## Tuning the minimum direct gap of Al2AsP (P3m1) through the strain along [0001] under uniaxial stress

The question was at which strain along [0001] under uniaxial stress the minimum direct gap of Al2AsP (P3m1) reached 1.88 eV, within 0.01 eV. We answered it with PW91 calculations in FLEUR MaX-R8.1. Before these calculations, the structures were relaxed with PBEsol. Runs were possible only at -3, -2, -1 and 0 %.

The search began at 0 %, which gave 1.95 eV. The first run sat at the edge of the available settings, and its value came out too high. That left one side to search. −1 % came next and gave 1.88 eV. The target was 1.88 eV, and this result fell within the tolerance. The search ended.